Here the question is at what pressure the mean nearest-neighbour distance of NbC (rock salt) comes to 2.2267 Å within 0.0007 Å, and it is answered by r2SCAN calculations run in the unnamed plane-wave code. Runs are restricted to 0, 1.5, 3 and 6 GPa.

Starting at 0 GPa, the calculation yields 2.2409 Å. Because pressure usually brings the atoms closer together, a result that is too high points to 1.5 GPa as the next setting. That run gives 2.2374 Å. Next, 6 GPa is chosen as the available setting nearest to 6.1 GPa, where a straight line through the last two results meets the target. It gives 2.2271 Å. The result meets the target of 2.2267 Å within the tolerance, which ends the search.